# InBi (zinc blende): biaxial strain in the (110) plane required for a given mean nearest-neighbour distance

The biaxial strain in the (110) plane at which the mean nearest-neighbour distance of InBi (zinc blende) equals 2.947 Å, to within 0.002 Å, is found by calculations in UPET 0.3.1 with PET-OMat-S. The calculations are restricted to the settings -2.4, -1.6, -0.8 and 0 %.

The first run, at 0 %, gives 2.972 Å. With the value too high, the next setting is chosen on the side indicated by physics: stretching a crystal usually moves its atoms apart. This gives −1.6 %, with the result 2.946 Å. The result lies within the tolerance, and the search stops here, after two runs. Interpolation places exactly 2.947 Å at roughly −1.538 %.